## Finding the strain along [001] under uniaxial stress at which SiGe5N8 (Pm) reaches a target minimum direct gap

This part of the report searches for the strain along [001] under uniaxial stress that gives SiGe5N8 (Pm) a minimum direct gap of 3.05 eV, within 0.01 eV, based on calculations with r2SCAN in VASP. Only the settings -0.75, 0, +0.75 and +1.5 % were available for the runs.

Starting at +1.5 %, the calculation returns 2.92 eV. A value below the target was obtained in the first run, which used a setting at one end of the range. The search is therefore continued on the one remaining side, with +0.75 %. The result is 2.97 eV. A straight line through the last two runs reaches the target at about -0.45 %, so the next run was made at the nearest available setting, -0.75 %, which gives 3.05 eV. That is within the tolerance, so this run concluded the search.